The aim is to find the biaxial strain in the (0001) plane giving GeSb2Te4 (R3m) an in-plane stress of -1.52 GPa, accurate to 0.10 GPa. Each run is an rVV10 calculation in the unnamed plane-wave code. We can run calculations at -2, -1, +1 and +2 % and at no other settings.

Starting at -1 %, the result is -0.71 GPa.

So far the result is too high, and we know that more stretching needs more tensile stress. That points to -2 % as the next setting. It gives -1.47 GPa.

The result lies within the tolerance, which ends the search after two runs.